**Finding a crystal with the wanted band gap among crystals that contain antimony**

The aim is to find, among 10 crystals that contain antimony, one whose band gap is 0.357 eV to within 0.030 eV. Each candidate is calculated in turn with r2SCAN+D3(BJ), using GPAW 26.7.0.

Below is the formation energy of each candidate, as found in earlier calculations.

\begin{tabular}{lrr}
\hline
candidate & structure & formation energy (eV/atom) \\
\hline
Bi2Sb2Te5Se & R3m & -0.214 \\
Sb4Te5Se & Cm & -0.144 \\
InBi2SbTe6 & Pm & -0.254 \\
Sb6Te7Se2 & C2/m & -0.147 \\
Bi3SbTe5S & Cm & -0.248 \\
BiSb3Te2Se4 & Cm & -0.231 \\
InSbTe3 & C2/m & -0.255 \\
Sb8TeSe5S6 & Pm & -0.314 \\
TaSbI & P-6m2 & 0.008 \\
CaMg2SbN & P4/mmm & -0.949 \\
\hline
\end{tabular}

Among crystals that contain antimony, a higher formation energy has mostly gone with a smaller band gap in earlier results. We use that to guide the choice.

To start, we calculate Bi2Sb2Te5Se and get 0.465 eV.

The value lies above the target, and Sb4Te5Se, whose formation energy of -0.144 eV/atom is higher, is tried next. The result is 0.261 eV.

A linear estimate based on the last two results gives a formation energy of roughly -0.177 eV/atom. Among those left, Sb6Te7Se2 is closest at -0.147 eV/atom. Its result is 0.337 eV.

So this is the one, and no further candidates need checking.